The task was to identify which of 12 crystals that contain zinc has a band gap of 1.9 eV within 0.1 eV. The band gap was computed successively for individual candidates with r2SCAN+D4 in the unnamed plane-wave code.

Values of the volume per atom from earlier calculations are collected for all candidates in the following table.

```json
[
  {"candidate": "ZnSe (P6_3mc)", "volume per atom (Å³)": 22.48},
  {"candidate": "Mg3ZnO4 (P4/mmm)", "volume per atom (Å³)": 9.34},
  {"candidate": "Mg3ZnO4 (R-3m)", "volume per atom (Å³)": 9.33},
  {"candidate": "Zn2GaIn3O8 (R-3m)", "volume per atom (Å³)": 12.01},
  {"candidate": "Ca2ZnO3 (P-3m1)", "volume per atom (Å³)": 12.16},
  {"candidate": "Mg3Zn2CdSe6 (P3m1)", "volume per atom (Å³)": 25.25},
  {"candidate": "ZnF2 (P4_2/mnm)", "volume per atom (Å³)": 11.45},
  {"candidate": "MgZnO2 (R-3m)", "volume per atom (Å³)": 9.43},
  {"candidate": "ZnCd3Se4 (I-42m)", "volume per atom (Å³)": 24.31},
  {"candidate": "ZnS (R3m)", "volume per atom (Å³)": 19.36},
  {"candidate": "MgZnF4 (I4_1md)", "volume per atom (Å³)": 11.12},
  {"candidate": "Mg5ZnS6 (R3)", "volume per atom (Å³)": 21.93}
]
```

Among crystals that contain zinc, a larger volume per atom has mostly been found together with a smaller band gap in earlier results, and the selection of candidates was guided accordingly. The search started with Mg3ZnO4 (P4/mmm), whose band gap comes out as 3.4 eV. With the value above the target, the search moved to ZnS, a crystal with a larger volume per atom (19.36 Å³), which gives 2.8 eV. Since the result is too high, ZnCd3Se4, whose volume per atom is larger at 24.31 Å³, was calculated next, giving 1.3 eV. Fitting a straight line to the last two points, the target corresponds to a volume per atom near 22.33 Å³. ZnSe, at 22.48 Å³, is the nearest candidate left and yields 1.9 eV. As this value matches the target within the tolerance, the search ends with this crystal, after four runs in total.